**Selecting a candidate by band gap from crystals that contain bromine**

Target: a band gap of 3.26 eV, within 0.10 eV, among 9 crystals that contain bromine. Each candidate is calculated in turn with HSE06 in Quantum ESPRESSO. Before these calculations, all structures were relaxed using PBE. Known values of mean atomic mass for all candidates are given in the following table.

```
candidate	structure	mean atomic mass (u)
NaBr	rock salt	51.45
ScAlBr6	R-3	68.92
Na3BrCl2	P-6m2	36.63
CsKBr2	R-3m	82.95
Li3BrCl2	P-6m2	28.60
LiBr	rock salt	43.42
YBr3	ReO3 type	82.15
Ag3BrCl2	P-6m2	79.07
K3BrCl2	P-6m2	44.68
```

Guided by earlier results for crystals that contain bromine, where a higher mean atomic mass mostly came with a smaller band gap, the search picks candidates accordingly.

The first candidate is Ag3BrCl2, and its band gap comes out as 2.06 eV.

Too low. Moving to a lower mean atomic mass, the next candidate is NaBr (51.45 u), which gives 5.20 eV.

The next choice follows a straight line through the last two results, which reaches the target at a mean atomic mass near 68.51 u. Nearest remaining is ScAlBr6 (68.92 u), with 3.15 eV.

Search status: closed without a match. Based on the results so far and the rule guiding the search, the wanted crystal should have a mean atomic mass between 51.45 u and 68.92 u. None of the untried candidates falls in that range. The closest result was that of ScAlBr6, at 3.15 eV.